## Setting the minimum direct gap of GaAs (wurtzite) by thickness of a film with (10-10) faces

At which thickness of a film with (10-10) faces does the minimum direct gap of GaAs (wurtzite) reach 2.46 eV, within 0.06 eV? PBE0@PBE calculations in GPAW are used to find out. Lattice parameters and atomic positions were fixed at the values from a PBEsol relaxation. Runs are available only at 3.5, 6.9, 10.4 and 13.9 Å.

We begin at 13.9 Å and obtain 2.12 eV. A run at one limit of the range gave a value that is too low. The search can only move inward from there. Next comes 10.4 Å, with a result of 2.27 eV. The last step went the right way but not far enough, so the next run is at 3.5 Å. It gives 3.24 eV. The target falls between 3.5 Å and 10.4 Å. A run at 6.9 Å gives 2.43 eV. The search is complete after four runs, since this value is within the tolerance.